## AlBAs2 (R3m): density against strain along [1-100] under uniaxial stress

The strain along [1-100] under uniaxial stress giving AlBAs2 (R3m) a density of 4.070 g/cm³ (within 0.005 g/cm³) is sought. Each run uses PBE in GPAW. Runs are available only at 0, +1.2, +2.4 and +3.6 %.

The first calculation, at 0 %, gives 4.166 g/cm³. Because stretching a crystal usually lowers its density, a value that is too high calls for a step toward +2.4 %. Run at +2.4 %: 4.103 g/cm³. Estimate by straight line: +3.7 %. Next run at +3.6 %: 4.072 g/cm³. This is within the tolerance around the target of 4.070 g/cm³, so the search ends here after three runs.

Summary of all runs above, oldest first:

| strain (%) | density (g/cm³) |
|---|---|
| 0 | 4.166 |
| 2.4 | 4.103 |
| 3.6 | 4.072 |